## Matching a required longitudinal speed of sound within crystals that contain oxygen

Among 9 crystals that contain oxygen, one with a longitudinal speed of sound of 5.51 km/s (tolerance 0.08 km/s) is sought. The longitudinal speed of sound is calculated candidate by candidate using PBEsol+U in SIESTA 5.4.2. Each candidate's volume per atom is already known from earlier work and is given in the table below.

```
candidate           volume per atom (Å³)
MgO (rock salt)                     9.53
ZnO (rock salt)                     9.65
BaSrZrTiO6 (F-43m)                 13.36
SnO (rock salt)                    16.25
TaSbO5 (Amm2)                      14.11
NiO (rock salt)                     9.16
GaIn2Cu3O6 (P-3m1)                 12.96
ZrGeO4 (I-4m2)                     12.70
NiO (R-3m)                          9.08
```

Earlier results for crystals that contain oxygen show that those with a larger volume per atom mostly have a lower longitudinal speed of sound, which guides the choice of candidate.

NiO (R-3m) is tried first and gives 7.47 km/s. Too high, so ZrGeO4 is chosen next for its larger volume per atom of 12.70 Å³. Its result is 6.91 km/s. This is too high, so a crystal with a larger volume per atom is tried next: TaSbO5, whose volume per atom is 14.11 Å³. It gives 6.31 km/s. Drawing a straight line through the two latest results gives a volume per atom of about 15.99 Å³. SnO, with 16.25 Å³, is the nearest of those remaining and gives 4.62 km/s. The search ended without a match. Going by the results so far and the rule that guided the search, the wanted crystal should have a volume per atom between 14.11 Å³ and 16.25 Å³, but none of the untried candidates falls within that range. The closest result was that of TaSbO5, at 6.31 km/s.